### Candidate search for a given minimum direct gap among crystals of space group Cm that contain sulfur

Which of 11 crystals of space group Cm that contain sulfur has a minimum direct gap of 0.430 eV, within 0.070 eV? The minimum direct gap is calculated with PBEsol in VASP 6.6.1 for one candidate at a time. Structures: relaxed with PBE prior to these calculations.

The table lists the mean atomic mass of each candidate, known beforehand.

```
candidate    mean atomic mass (u)
Li4SiGeS6                   26.74
Ti4SN4O                     29.56
Ge2TeS                      76.23
ZnBe3TeSe2S                 51.25
MgHgS2                      72.25
Tl3AsSe2S                  125.44
GeSnTeS                     87.75
Mg2ZnCdS4                   44.33
CdPbS2                      95.93
ZnHgS2                      82.52
Cd6Te3Se2S                 103.94
```

For crystals of space group Cm that contain sulfur, earlier results indicate that minimum direct gaps mostly fall as mean atomic masses rise. Candidates are chosen accordingly.

Ge2TeS is calculated first: 0.641 eV.

A candidate with a higher mean atomic mass should bring the value down. The next one is ZnHgS2, whose mean atomic mass is 82.52 u, and it gives 0.370 eV.

This crystal matches the target of 0.430 eV. The search ends after two runs.